We sought the biaxial strain in the (111) plane at which the strain normal to the plane of MnCo2Si (Heusler) reached 1.05 % to within 0.10 %, using PBEsol calculations in VASP. The search was limited to the settings for which runs were possible, namely -2, -1, +1 and +2 %.

The first run, at +1 %, gave −0.57 %.
The result so far was too low. It is known that a crystal that is stretched in a plane usually gets thinner across it, so −1 % was chosen next and gave 0.63 %.
A straight line through the last two runs reached the target at about −1.7 %. The nearest available setting was −2 %, which gave 1.34 %.
Between the neighbouring settings −2 % and −1 % the result passed the target of 1.05 %, but both values were outside the tolerance. We therefore recorded −2 %, whose value of 1.34 % was closest, and noted that a straight line between the two results reached the target at about −1.6 %.